# Crystals of two elements: finding a crystal by its minimum direct gap

Among 15 crystals of two elements, find one with a minimum direct gap of 4.1 eV to within 0.2 eV. Each candidate needs its own optB88-vdW calculation in SIESTA 5.4.2.

The mean atomic mass is already known for every candidate. It is listed below.

```json
[
  {"candidate": "MoO3", "structure": "P2_1/m", "mean atomic mass (u)": 36},
  {"candidate": "ZnTe", "structure": "R3m", "mean atomic mass (u)": 96},
  {"candidate": "Na3As", "structure": "Fm-3m", "mean atomic mass (u)": 36},
  {"candidate": "Cu2O", "structure": "Pn-3m", "mean atomic mass (u)": 48},
  {"candidate": "ZnSe", "structure": "P4_2/mnm", "mean atomic mass (u)": 72},
  {"candidate": "TiS3", "structure": "P2_1/m", "mean atomic mass (u)": 36},
  {"candidate": "AlN", "structure": "zinc blende", "mean atomic mass (u)": 20},
  {"candidate": "Ta2O5", "structure": "Cmmm", "mean atomic mass (u)": 63},
  {"candidate": "MgS", "structure": "wurtzite", "mean atomic mass (u)": 28},
  {"candidate": "CaO", "structure": "rock salt", "mean atomic mass (u)": 28},
  {"candidate": "SnS2", "structure": "R-3m", "mean atomic mass (u)": 61},
  {"candidate": "In2S3", "structure": "R-3m", "mean atomic mass (u)": 65},
  {"candidate": "CaC2", "structure": "C2/m", "mean atomic mass (u)": 21},
  {"candidate": "SiS2", "structure": "Cc", "mean atomic mass (u)": 31},
  {"candidate": "Al2O3", "structure": "R-3c", "mean atomic mass (u)": 20}
]
```

For crystals of two elements, earlier results link mean atomic mass and minimum direct gap. Where the mean atomic mass is higher, the minimum direct gap is mostly smaller. That steers the search.

1. We begin with ZnSe. It gives 1.3 eV.
2. Too low. The next candidate should have a lower mean atomic mass. We take MoO3 (36 u), which gives 2.5 eV.
3. That is too low. So we pick a crystal with a lower mean atomic mass: AlN, whose mean atomic mass is 20 u. It gives 4.3 eV.

So this crystal is the one sought. We stop here.